Screening of crystals that contain silver for a target Grüneisen parameter

To identify a crystal with a Grüneisen parameter of 2.14 (tolerance 0.04) among 12 crystals that contain silver, PBEsol calculations were run in VASP 6.6.1 for one candidate at a time. The table below gives the formation energy for each candidate, as obtained in previous calculations.

```
candidate	formation energy (eV/atom)
Al3Ag (P4/mmm)	-0.03
NiCu2Ag (P4/mmm)	0.13
Mg4NiAg3Sb4 (P-43m)	-0.30
InAgSe2 (R-3m)	-0.33
AgPt3 (Cu3Au type)	0.03
Mg4Ag4Bi3Sb (P-43m)	-0.17
GaAgSe2 (I-42d)	-0.41
Mg4Ag3AuSb4 (P-43m)	-0.30
Al3Ag (P-6m2)	-0.04
CoAgO2 (P6_3/mmc)	-0.86
Y3AgIr2 (P-3m1)	-0.67
Sc4AgRh3 (Im-3m)	-0.78
```

Candidates were selected using the trend found earlier for crystals that contain silver: a higher formation energy mostly came with a larger Grüneisen parameter. The search began with GaAgSe2, which gave 0.53. As the last result was too low, the search moved to a higher formation energy and took NiCu2Ag (0.13 eV/atom), giving 2.15. With this result, the crystal that was looked for had been found.